## Locating the share of Au replaced by Pd at which CuAuSn2 (R3) attains a target formation energy

At which share of Au replaced by Pd does the formation energy of CuAuSn2 (R3) come to −0.14 eV/atom, within 0.01 eV/atom? This question is addressed by PBEsol calculations performed with VASP 6.6.1. The settings considered here are limited to 0, 33.3, 66.7 and 100 %.

The first calculation, at 100 %, gives −0.31 eV/atom. The starting setting lay at the end of the available range and produced a value that was too low. Only settings on one side are thus admissible, and 33.3 %, tested next, gives −0.21 eV/atom. The last step moved in the right direction but not far enough, so the next run is at 0 %, further along. It gives −0.14 eV/atom. This value meets the target within the tolerance, and no further calculations are required.